At which biaxial strain in the (0001) plane does the volume per atom of TaWMoS6 (P3m1) reach 18.517 Å³, within 0.040 Å³? Calculations with r2SCAN+D3(BJ) in the unnamed code are used to answer this question. Within this study, a crystal can be computed at -1.5, -0.75, 0, +0.75 and +1.5 % only.

At 0 %, the starting point, the calculation returns 18.285 Å³.
It is well established that stretching a crystal usually gives it more volume. As the current result was too low, the setting +1.5 % was the sensible next choice, and it returned 18.720 Å³.
On a linear estimate from the last two runs, the target lies near +0.80 %. The nearest setting on offer is +0.75 %, with a result of 18.503 Å³.
The result falls within the tolerance, which concludes the search.